Using PBEsol in VASP, we look for the strain along [010] under uniaxial stress at which the density of W2MoO9 (Cmmm) equals 5.660 g/cm³ to within 0.005 g/cm³. For this question the available settings are -2.25, -1.5, -0.75 and 0 %. Intermediate values cannot be run.

The search begins at -2.25 %, with a result of 5.691 g/cm³. The result so far is too high, and stretching a crystal usually lowers its density. On that basis the search continues with -0.75 %, which returns 5.629 g/cm³. Drawing a straight line through the last two results, we expect the target at about -1.50 %. The nearest setting we can use is -1.5 %, and it gives 5.660 g/cm³. This meets the target of 5.660 g/cm³ within the tolerance, so no further runs are needed.

The following table gathers the runs described so far, in the sequence in which they were made.

```
strain (%)  density (g/cm³)
-2.25                 5.691
-0.75                 5.629
-1.5                  5.660
```